### A search over pressure for a target volume per atom of Sr2HfTiO6 (P4/mmm)

The question here is which pressure gives Sr2HfTiO6 (P4/mmm) a volume per atom of 12.46 Å³, within 0.04 Å³. We calculate the volume per atom with PBEsol, using VASP 6.6.1. Only the settings 0, 3, 6 and 12 GPa are open to us for calculations.

The search starts at 3 GPa, where the result is 12.63 Å³.

So far the result is too high. We know that pressure lowers the volume per atom. This points to 12 GPa, which yields 12.10 Å³.

The last two runs suggest, by a straight line, that the target lies at about 5.9 GPa. We therefore run at 6 GPa, the closest available choice, and get 12.44 Å³.

Since the value is within the tolerance, the search ends.